Among 12 crystals of space group Imm2, we seek one with a minimum direct gap of 0.877 eV within 0.100 eV. The minimum direct gap is calculated for one candidate at a time with mBJ in VASP 6.6.1. Prior to these calculations, all structures had been relaxed using PBE.

The mean atomic mass of each candidate, already known, is listed below.

```
candidate   mean atomic mass (u)
Ga3PN2                      44.7
TaNbN2                      75.5
Si3Ge3N8                    29.6
AlIn2SbAs2                  88.0
Na2Sb2SeO3                  52.1
Al3PN2                      23.3
Na2In2SeO3                  50.3
Cd2HgTe3                   134.7
GeBi2Te3S                  129.3
MgZn2O3                     33.8
Sc2GeTe3S                   82.5
B3PN2                       15.2
```

Earlier results for crystals of space group Imm2 show that those with a higher mean atomic mass mostly have a smaller minimum direct gap. This tendency guides the choice of candidates. The search starts with GeBi2Te3S, which gives 0.239 eV. The value lies below the target. The next candidate, AlIn2SbAs2, has a lower mean atomic mass of 88.0 u and gives 0.546 eV. Drawing a straight line through the last two points, the target corresponds to a mean atomic mass near 43.5 u. Of those left, Ga3PN2 is closest at 44.7 u, and its result is 1.135 eV. A straight line through the last two results places the target at a mean atomic mass of about 63.7 u. Among the remaining candidates, Na2Sb2SeO3 (52.1 u) comes closest and gives 1.689 eV. Contrary to the rule of thumb, Na2Sb2SeO3 moved the result away from the target. Evidently the mean atomic mass does not account for everything, and the search goes on. With the result too high, Sc2GeTe3S is selected for its higher mean atomic mass (82.5 u). Its calculated value is 0.746 eV. The linear estimate based on the preceding two results gives a mean atomic mass of roughly 78.3 u. We therefore calculate TaNbN2 (75.5 u), the closest remaining candidate, and obtain 0.860 eV. This crystal is therefore the one sought, and the search ends after six runs.